## Crystals of four elements: finding a match for a target mean nearest-neighbour distance

The question is which of 10 crystals of four elements reaches a mean nearest-neighbour distance of 2.46 Å, give or take 0.04 Å. Each candidate gets its own r2SCAN calculation in the unnamed plane-wave code. Here's the mean atomic mass of each candidate, which we already know:

| candidate | mean atomic mass (u) |
|---|---|
| HfSiGe2O8 (C2/m) | 40 |
| Sc2GaIn2N5 (Cm) | 46 |
| ZnHg3Te2Se2 (Cm) | 135 |
| ZrTiPb2O6 (Amm2) | 65 |
| LiInSeS (I2_12_12_1) | 58 |
| Ga2In3As2P3 (Imm2) | 73 |
| InAgAu2Sb (P3m1) | 148 |
| Hf2TiVO8 (Cm) | 49 |
| TiTa8NbMo2 (P-1) | 148 |
| Ge2Pb2Te3Se (Pmmm) | 128 |

So to pick the next candidate, we lean on what earlier results show for crystals of four elements: those with a higher mean atomic mass mostly have a larger mean nearest-neighbour distance.

1. The first candidate is Hf2TiVO8, which gives 1.89 Å.
2. Since the result is below the target, we pick Ge2Pb2Te3Se with its higher mean atomic mass of 128 u. That gives 3.06 Å.
3. Too high. Next is ZrTiPb2O6, whose mean atomic mass is lower at 65 u, and it gives 2.03 Å.
4. Too low. Next is Ga2In3As2P3, whose mean atomic mass is higher at 73 u, and it gives 2.48 Å.

So the search stops here: this crystal is the one, found after four runs.